Which of 11 crystals of space group R3m has a mean nearest-neighbour distance of 2.0377 Å, within 0.0400 Å? We calculate the mean nearest-neighbour distance candidate by candidate with PBEsol in Quantum ESPRESSO. We start from the mean atomic mass, which is known for all candidates:

```
candidate   mean atomic mass (u)
Ge2SiN4                     32.8
GePb4Te4Se                 149.1
KCNO                        20.3
AlCu2Ag2                    74.0
GeSnPCl                     64.4
Al2Cd3O6                    44.3
SiGe5C2                     51.9
Si11Ge3                     37.6
YGaN2                       46.7
Cd2BiCl                    117.3
HfSi3C4                     38.8
```

Earlier results for crystals of space group R3m show that those with a higher mean atomic mass mostly have a larger mean nearest-neighbour distance. This guides the choice of the next candidate. Candidate one is HfSi3C4, which yields 1.9194 Å. To raise the result, we pick YGaN2, whose mean atomic mass is higher at 46.7 u. The calculation gives 2.0287 Å. That is within the tolerance, so the search has found its crystal.